The target is a mean nearest-neighbour distance of 1.8318 Å for Si2GeSnO8 (Imm2), within 0.0020 Å. I varied the biaxial strain in the (100) plane and calculated each setting with PBEsol in GPAW 26.7.0. Any run would have to use one of -1.2, 0, +1.2 and +2.4 %.

Starting at 0 %, I got 1.8118 Å. Right now the value is too low. Since stretching a crystal usually moves its atoms apart, I moved to +2.4 %. The value there is 1.8323 Å. This one is within the tolerance. The search is finished.